Pressure required for a target entropy at 298 K in BP (zinc blende)

We want to find the pressure that brings the entropy at 298 K of BP (zinc blende) to 9.1 J/(K·mol of atoms), within 0.1 J/(K·mol of atoms). The entropy at 298 K is calculated with PBE, using Quantum ESPRESSO. Only the settings 0, 5, 10 and 20 GPa can be used for the calculations.

The first run, at 5 GPa, gives 9.7 J/(K·mol of atoms). Since the result is too high and the direction is not known from a single run, we try 10 GPa. This gives 9.5 J/(K·mol of atoms). From the last two runs, a linear estimate places the target near 20.0 GPa. The run at 20 GPa, the nearest available setting, gives 9.1 J/(K·mol of atoms). That is within the accepted range of the target, so the search finishes here.